### Biaxial strain in the (001) plane and the band gap of LiIn2CuTe4 (I-4)

This section records a search for the biaxial strain in the (001) plane at which the band gap of LiIn2CuTe4 (I-4) equals 0.57 eV to within 0.01 eV. All runs used optB88-vdW in SIESTA. For the structures I relied on a prior relaxation with PBEsol. I can only run the calculation at the following settings: 0, +1, +2 and +3 %.

I started at 0 %, which gives 0.73 eV. The first run was at an extreme setting and gave a value that was too high. Only settings on one side of it remain, so I continued with +1 %, which gives 0.68 eV.

Drawing a straight line through the last two points puts the target at about +3.2 %. At +3 %, the closest available setting, the result is 0.57 eV. That result lies close enough to the target of 0.57 eV, and the search stops after three runs.